To find the strain along [001] under uniaxial stress at which BeI2 (Ibam) has a volume per atom of 32.153 Å³ (within 0.030 Å³), calculations were run with MACE-MPA-0+D3(BJ) using MACE. Calculations exist at -0.8, 0, +0.8 and +1.6 %. Settings in between were not run.

A first run is made at +1.6 %. It gives 32.600 Å³. So far the value is too high. It is known that stretching a crystal usually gives it more volume. This points to 0 % as the next setting, and the run there gives 32.149 Å³. This is within the tolerance, and the search ends after two runs. By interpolation between the runs, the setting that gives exactly 32.153 Å³ is about +0.014 %.